# Adjustment of biaxial strain in the (0001) plane to reach a prescribed in-plane stress for Ti2SeS3 (P3m1)

For Ti2SeS3 (P3m1), the biaxial strain in the (0001) plane giving an in-plane stress of -2.2 GPa within 0.2 GPa is located with rev-vdW-DF2 calculations in VASP 6.6.1. Only -1.5, -0.75, +0.75 and +1.5 % are supported as settings for new runs.

Starting at +1.5 %, the result is 2.1 GPa.

It is known that more stretching needs more tensile stress. With the current value too high, -0.75 % was therefore chosen next, and -1.1 GPa was obtained.

A linear estimate from the last two runs puts the target near -1.52 %. At -1.5 %, the closest setting available, -2.3 GPa is obtained.

Since the target is reached within the tolerance, the search is complete.